The task is to find a share of As replaced by P for InAs (zinc blende). At that share of As replaced by P, the mean nearest-neighbour distance should be 2.60 Å, within 0.01 Å. Calculations with SevenNet-l3i5 in SevenNet answer this. The settings at which a calculation may be performed are restricted to 0, 25, 50, 75 and 100 %.

A first calculation at 25 % gives 2.63 Å. Too high so far. One point cannot show the trend. The next run is at 0 %, and it gives 2.68 Å. The last two runs give a straight line. That line hits the target at roughly 40 %. So the next run is at 50 %. It yields 2.62 Å. A linear estimate from the last two runs points to about 67 %. The run at 75 % is the nearest possible. Its value is 2.60 Å. The result 2.60 Å at 75 % is close enough to 2.60 Å. It took four runs to get there.

The next table gathers the runs. Each row is one run, in the order it was made.

```
share replaced (%)  mean nearest-neighbour distance (Å)
25                                                 2.63
0                                                  2.68
50                                                 2.62
75                                                 2.60
```